# Searching crystals that contain sodium for a wanted mean nearest-neighbour distance

I want to find which of 12 crystals that contain sodium has a mean nearest-neighbour distance of 1.91 Å, within 0.04 Å. I calculate the mean nearest-neighbour distance for one candidate at a time with PBE in VASP 6.6.1.

Known beforehand for all candidates: the mean atomic mass, as follows.

| candidate | mean atomic mass (u) |
|---|---|
| Na2NiCl4 (Pbam) | 35.2 |
| NaScSn2O6 (I-42m) | 40.1 |
| KNaCo4Se4 (C2/m) | 61.4 |
| NaW2S4 (P2/m) | 74.1 |
| NaLi2AgSe2 (P-4m2) | 50.4 |
| Na4Br3Cl (Pm-3m) | 45.9 |
| BaNa2S2 (P-3m1) | 49.5 |
| NaLiMg2V2O8 (Amm2) | 22.0 |
| NaAuBr3 (C2/m) | 91.9 |
| Na3TaH6O7 (R3) | 21.6 |
| Na2CdAu4S4 (Ibam) | 97.7 |
| NaNbO2 (P6_3/mmc) | 37.0 |

I go by a trend among crystals that contain sodium: a higher mean atomic mass usually comes with a larger mean nearest-neighbour distance.

1. First run: Na4Br3Cl, with a mean nearest-neighbour distance of 2.97 Å.
2. Above target. Next candidate: Na3TaH6O7, mean atomic mass 21.6 u, which is lower. It gives 1.47 Å.
3. Linear estimate: mean atomic mass about 28.7 u. Nearest remaining: Na2NiCl4, 35.2 u. Result: 2.52 Å.
4. A straight line through the last two results puts the target at a mean atomic mass of about 27.3 u. Among those left, NaLiMg2V2O8 comes nearest (22.0 u), and it gives 1.83 Å.

I am closing this search without a match. Going by the results so far and the rule I used to pick candidates, the crystal I want should have a mean atomic mass between 22.0 u and 35.2 u, but none of the untried candidates falls in that range. The closest I got, after four runs, was 1.83 Å, for NaLiMg2V2O8.